**Finding the biaxial strain in the (100) plane at which ZnCu2GeTe4 (I-42m) reaches a target volume per atom**

For ZnCu2GeTe4 (I-42m), which biaxial strain in the (100) plane brings the volume per atom to 27.41 Å³, within 0.04 Å³? We calculate it with PBE+D3(BJ), using CP2K 2026.2. Any run has to use one of -1, 0, +1 and +2 %. Settings in between are not available.

We start at 0 % and get 27.33 Å³. So far the result is too low. The physics helps here: stretching a crystal usually gives it more volume. Following that, we run +1 % and obtain 27.54 Å³. The two neighbouring settings 0 % and +1 % give results on either side of 27.41 Å³, and both are outside the tolerance. 0 % is the nearer of the two, with 27.33 Å³. If we connect the two results with a straight line, it meets 27.41 Å³ at about +0.4 %.